## Which of the crystals that contain palladium has the wanted shear modulus

I looked for a shear modulus of 24.02 GPa, within 2.00 GPa, among 12 crystals that contain palladium. Each candidate was calculated in turn, using MACE-MPA-0 in MACE. These are the formation energies from earlier calculations, one per candidate.

| candidate | structure | formation energy (eV/atom) |
|---|---|---|
| Fe3Co3Ni2Pd | P31m | 0.044 |
| Co3Pd | Pmmm | 0.058 |
| FePd | P4/mmm | -0.053 |
| CoNiPd | P-6m2 | 0.106 |
| PdPtBiSb | P3m1 | -0.390 |
| In3Pd8Sn | P-6m2 | -0.503 |
| MnCo5Pd2 | I4/mmm | 0.064 |
| Ni3Pd | P-6m2 | 0.090 |
| PdPt7Si4Ge4 | Cm | -0.580 |
| CoNiPdSi6 | Imm2 | -0.344 |
| Pd5PtSn8 | P2/m | -0.449 |
| Ni2Pd2PtRuSi3 | Amm2 | -0.593 |

Earlier results help here. For crystals that contain palladium, those with a higher formation energy mostly show a higher shear modulus. So the formation energy guides the search.

CoNiPd came first, with a result of 71.02 GPa. That is too high, so I picked a crystal with a lower formation energy: Pd5PtSn8, at -0.449 eV/atom. It gave 23.02 GPa. That matches 24.02 GPa within the tolerance. This is the one. It took two runs.